At which strain along [0001] under uniaxial stress does the volume per atom of Ce2HfO6 (P-3m1) come to 11.93 Å³, within 0.01 Å³? We answer this with LDA calculations in VASP. Runs are available at -3, -2, -1 and 0 % and at no other setting.

A first calculation at -3 % gives 11.89 Å³.

With the value too low, the study turns to the side that the physics favours, because stretching a crystal usually gives it more volume. It runs -1 % and obtains 11.96 Å³.

The linear estimate from the last two runs points to about -1.9 %, so we run at -2 %, the closest available setting. It yields 11.92 Å³.

The value is close enough to the target, so the search concludes after three runs.